**Finding the biaxial strain in its plane that gives Ca2CuBr2O2 (single layer) the wanted mean nearest-neighbour distance**

Here we search for the biaxial strain in its plane at which the mean nearest-neighbour distance of Ca2CuBr2O2 (single layer) equals 2.3980 Å to within 0.0006 Å, using r2SCAN in the unnamed plane-wave code. The settings we can compute are limited to 0, +0.8, +1.6 and +2.4 %.

Our first run is at 0 % and gives 2.3862 Å.

With the value too low at this point, the physics helps: stretching a crystal usually moves its atoms apart. Following that, the next setting is +0.8 %, which gave 2.3901 Å.

A straight line through the last two runs reaches the target at about +2.42 %. The nearest available setting is +2.4 %, which gives 2.3983 Å.

This is close enough to the target of 2.3980 Å, and the search ends after three runs.